# Finding a crystal with a wanted band gap among crystals that contain gallium

Among 10 crystals that contain gallium, I looked for one with a band gap of 0.713 eV, within 0.080 eV, calculating the band gap with SCAN in VASP for one candidate at a time. For the structures themselves, I relied on an earlier relaxation with PBE.

The table below lists the mean atomic mass of each candidate, which was known beforehand:

| candidate | structure | mean atomic mass (u) |
|---|---|---|
| Ga4As3P | P-43m | 66.83 |
| Al3Ga2InN6 | Cm | 34.94 |
| GaInAs2 | R3m | 83.60 |
| Al2GaIn3AsP5 | Cm | 58.16 |
| V3Ga | Pm-3n | 55.64 |
| Ga2SbAs3 | Imm2 | 81.00 |
| Ga3BSb4 | R3m | 88.38 |
| TaGaO4 | Cmc2_1 | 52.44 |
| Al2Ga3InN6 | P3m1 | 38.50 |
| Ga3InSb4 | Pmm2 | 101.38 |

For crystals that contain gallium, earlier results indicate that the band gap is mostly smaller where the mean atomic mass is higher. The choice of candidates followed this.

1. Starting with Ga3BSb4, I obtained a band gap of 0.000 eV.
2. This value is too low. A lower mean atomic mass was called for, so I chose Ga4As3P, at 66.83 u, which gave 0.708 eV.

This crystal is therefore the one sought, found after two runs.